## Lattice parameter c of BaFe2As2 (I4/mmm) as a function of pressure

Calculations with PET-MAD-S 1.6 in UPET are carried out at several settings of pressure in order to determine where the lattice parameter c of BaFe2As2 (I4/mmm) reaches 12.00 Å, within 0.07 Å. Calculations are available only at the following settings: 0, 5, 10 and 20 GPa.

The first run, at 0 GPa, gives 12.48 Å. At this stage the result is too high. It is known that pressure usually shortens the lattice parameters. The search therefore moves to 5 GPa, where the calculated value is 12.05 Å. This value agrees with the target of 12.00 Å within the tolerance, so no further run is required.